Among 8 crystals of the WC type, one is sought whose Fermi velocity equals 4.80 ×10⁵ m/s to within 0.30 ×10⁵ m/s. Candidates are calculated in turn with PBE, using FLEUR MaX-R8.1. The crystal structures had previously been relaxed with LDA, and these calculations were made on the relaxed structures.

The candidates, together with their known mean atomic mass, are as follows:

```
candidate  mean atomic mass (u)
TaCu                     122.25
BeAl                      18.00
MgZn                      44.84
LuY                      131.94
TiCu                      55.71
NbCu                      78.23
AlCu                      45.26
YSc                       66.93
```

Within crystals of the WC type, earlier calculations show that a lower Fermi velocity mostly accompanies a higher mean atomic mass. Candidates are chosen with this in mind. Starting with AlCu, one obtains a Fermi velocity of 8.17 ×10⁵ m/s. Since the value is too high, NbCu is calculated next, its mean atomic mass (78.23 u) being higher. The result is 5.11 ×10⁵ m/s. A higher mean atomic mass is called for, as the last value was too high. For TaCu, with a mean atomic mass of 122.25 u, the calculation gives 4.91 ×10⁵ m/s. The search thus ends with this crystal, whose value matches the target of 4.80 ×10⁵ m/s within the tolerance.